Determination of the biaxial strain in the (100) plane that sets the mean nearest-neighbour distance of LiAgBrCl (P4/mmm)

To find the biaxial strain in the (100) plane giving LiAgBrCl (P4/mmm) a mean nearest-neighbour distance of 2.739 Å (tolerance 0.004 Å), a series of MACE-MPA-0 calculations was run in MACE 0.3.16. Runs are limited to -2.4, -1.2, 0, +1.2 and +2.4 %.

Run 1 at 0 % gives 2.805 Å.

The last value is too high. Because stretching a crystal usually moves its atoms apart, the search moves to -2.4 %. The result there is 2.738 Å.

This meets the target of 2.739 Å within the tolerance, and the search stops here.

An interpolation between the runs places the exact value of 2.739 Å near -2.36 %.